This experiment determines, with r2SCAN in VASP 6.6.1, the biaxial strain in its plane at which InSe (single layer) has a mean nearest-neighbour distance within 0.001 Å of 2.682 Å. Only the settings 0, +1, +2 and +3 % are available for the calculations.

Starting at 0 %, the calculation yields 2.656 Å. The current result is too low. It is known that stretching a crystal usually moves its atoms apart, so the search moves to +1 %, where the value is 2.665 Å.

On a linear estimate the target lies at about +2.9 %. Of the settings available, +3 % is nearest. It gives 2.681 Å. This meets the target of 2.682 Å within the tolerance, and the search stops here.